This entry records a search among 11 crystals of space group I-4m2 for a volume per atom of 20.846 Å³, within 0.500 Å³. I run r2SCAN in VASP for one candidate at a time. For each candidate the table gives the known mean atomic mass.

```
candidate	mean atomic mass (u)
In5AsP4	77.29
Mg3Hg2S5	63.44
La2H2C	58.37
SmGa3Cu	84.61
Si4Ge	36.99
Hf2TiNbN4	69.22
Zn2CdS3	56.56
GaInSbAs	95.31
ScPbBiTe4	138.79
Ga3Sb2As	87.94
AlIn2Sb2P	88.52
```

For crystals of space group I-4m2, earlier results suggest that the volume per atom is mostly larger when the mean atomic mass is higher. I pick the next candidate with this in mind.

For GaInSbAs, the first candidate, I get 28.742 Å³.

Too high, so I move to a lower mean atomic mass and pick Mg3Hg2S5 (63.44 u). The result is 23.948 Å³.

Going by a straight line through the last two results, the target lies near a mean atomic mass of 42.82 u. The closest remaining candidate is Si4Ge, at 36.99 u, which gives 20.573 Å³.

That matches the target of 20.846 Å³, so the search ends here after three runs.